### Finding the biaxial strain in the (0001) plane that gives WMoTe2S2 (P3m1) a chosen mean nearest-neighbour distance

The aim is to find the biaxial strain in the (0001) plane at which the mean nearest-neighbour distance of WMoTe2S2 (P3m1) reaches 2.5548 Å, within 0.0020 Å. Calculations with PET-OMat-S+D3(BJ) in UPET are used to answer this. The choice is limited to 0, +1.5, +3 and +4.5 %, because runs were possible only at these settings.

The first run, at 0 %, gives 2.5200 Å.

Up to this point the value was too low. It is known that stretching a crystal usually moves its atoms apart, so the search moved to +3 % and obtained 2.5427 Å.

From a straight line through the last two runs, the target should be reached near +4.6 %. The run at +4.5 %, the nearest available setting, gives 2.5545 Å.

This meets the target within the tolerance, which ended the search.

The runs described so far are summarised below in the order in which they were made.

```
strain (%)  mean nearest-neighbour distance (Å)
0                                        2.5200
3                                        2.5427
4.5                                      2.5545
```